Which of 11 chlorine-doped crystals has a change in volume per atom of 3.198 %, within 0.200 %? To find out, I calculated the change in volume per atom for one candidate at a time. I used r2SCAN in the unnamed plane-wave code.

For each candidate, the distance to the site's neighbours is already known from earlier work. The table shows these values.

<table>
<tr><th>candidate</th><th>crystal structure</th><th>defect</th><th>mean distance to neighbours (Å)</th></tr>
<tr><td>Cu2GeS3</td><td>Imm2</td><td>Cl-doped, cell of 30 atoms</td><td>2.5552</td></tr>
<tr><td>Hf2CN</td><td>C2/m</td><td>Cl-doped, cell of 32 atoms</td><td>2.5323</td></tr>
<tr><td>Li3AsO4</td><td>Pmn2_1</td><td>Cl-doped, cell of 32 atoms</td><td>2.3213</td></tr>
<tr><td>Zn5Cd2Se2S5</td><td>R3m</td><td>Cl-doped, cell of 42 atoms</td><td>2.6642</td></tr>
<tr><td>Ag2HgSiSe2S2</td><td>C2</td><td>Cl-doped, cell of 32 atoms</td><td>2.1052</td></tr>
<tr><td>TiTa3C4</td><td>Pm-3m</td><td>Cl-doped, cell of 32 atoms</td><td>2.4890</td></tr>
<tr><td>Hf3TiC2N2</td><td>P4mm</td><td>Cl-doped, cell of 32 atoms</td><td>2.5195</td></tr>
<tr><td>In2Ag2Se3S</td><td>C2</td><td>Cl-doped, cell of 32 atoms</td><td>2.8687</td></tr>
<tr><td>Mg2Pb4Se3S3</td><td>Cm</td><td>Cl-doped, cell of 24 atoms</td><td>3.1115</td></tr>
<tr><td>ZnAlNO</td><td>Pmc2_1</td><td>Cl-doped, cell of 32 atoms</td><td>2.3163</td></tr>
<tr><td>GaP</td><td>zinc blende</td><td>Cl-doped, cell of 32 atoms</td><td>2.6512</td></tr>
</table>

The choice of candidate follows earlier results. For chlorine-doped crystals, the change in volume per atom mostly falls as the distance to the site's neighbours rises.

The search begins with Cl-doped Li3AsO4. Its change in volume per atom is 5.933 %.

Since the value is too high, the search moves to a larger distance to the site's neighbours. The next candidate is Cl-doped In2Ag2Se3S, with 2.8687 Å. It gives 2.296 %.

The last two results define a straight line. On this line, the target lies at a distance to the site's neighbours of about 2.7329 Å. The next candidate is Cl-doped Zn5Cd2Se2S5, with 2.6642 Å. It gives 1.237 %.

With Cl-doped Zn5Cd2Se2S5, the search moved in the wrong direction. This goes against the rule of thumb. Other things besides the distance to the site's neighbours must matter. The next step follows. Since the value is too low, the search moves to a smaller distance to the site's neighbours. The next candidate is Cl-doped TiTa3C4, with 2.4890 Å. It gives 3.716 %.

A linear estimate from the last two results gives a distance to the site's neighbours of about 2.5256 Å. The closest remaining candidate is Cl-doped Hf3TiC2N2, at 2.5195 Å. Its result is 3.072 %.

The result lies within the tolerance. This crystal is the answer, found after five runs.